To find the biaxial strain in the (001) plane at which Zn2Si (antifluorite) has an in-plane stress of -2.17 GPa (within 0.20 GPa), calculations were run with r2SCAN+D4 using VASP. The data set contains runs for -2, -1, +1 and +2 %, and for no other settings.

The first setting tried is -1 %, and the result is -0.82 GPa.

The current value is too high, and more stretching needs more tensile stress. The search therefore moves to -2 %, which gives -2.22 GPa.

Since this falls within the tolerance, the search is complete.